Our question is which of 11 crystals of space group Cmcm has an effective electron mass of 0.73 mₑ, allowing a tolerance of 0.02 mₑ. We calculate the effective electron mass with AM05 in SIESTA, one candidate after another. Before we start, it helps to look at what earlier calculations tell us. The following table gives the band gap for each candidate.

| candidate | band gap (eV) |
|---|---|
| NaCu2Br3 | 1.9 |
| NaAuO2 | 0.9 |
| AgPbI3 | 1.5 |
| TlPbI3 | 2.0 |
| InPbI3 | 1.8 |
| SrScCuS3 | 0.9 |
| CsCu2Br3 | 1.8 |
| NaAgS | 1.7 |
| CsCu2I3 | 2.1 |
| SrTlI3 | 3.4 |
| SrLuCuS3 | 1.2 |

To choose among the candidates, we rely on earlier results for crystals of space group Cmcm. In those, a larger band gap has mostly been accompanied by a smaller effective electron mass. A first calculation for NaAgS gives 0.41 mₑ. This is too low, so we next try a crystal with a smaller band gap: SrScCuS3, whose band gap is 0.9 eV. It gives 0.73 mₑ. That is close enough to 0.73 mₑ, which makes this crystal the one we wanted. We needed two runs to find it.